### Screening crystals of two elements by band gap

The search asks which of 12 crystals of two elements has a band gap of 1.16 eV, within 0.20 eV. The band gap is calculated with mTASK in VASP, one candidate at a time. The crystal structures used here had already been relaxed with r2SCAN+rVV10 before these calculations were run. The table below gives the mean atomic mass of each candidate, which was already known before the search began.

```
candidate          mean atomic mass (u)
MoTe2 (P-6m2)                    117.05
WSe2 (P6_3/mmc)                  113.93
MoTe2 (P6_3mc)                   117.05
BN (P6_3/mmc)                     12.41
BN (R3m)                          12.41
BN (P-6m2)                        12.41
CO2 (rutile)                      14.67
AlS (R-3m)                        29.52
SnS (Pnma)                        75.38
GaS (R-3m)                        50.89
SnSe (Pnma)                       98.84
MoTe2 (CdI2 type)                117.05
```

The choice of candidates followed a trend seen in earlier results for crystals of two elements, where a higher mean atomic mass mostly comes with a smaller band gap. The search begins with WSe2, and the calculation gives 1.54 eV. Being above the target, this calls for a higher mean atomic mass. The next candidate is therefore MoTe2 (P-6m2), whose mean atomic mass of 117.05 u leads to 1.18 eV. This crystal is the one that was looked for, and the search stopped here.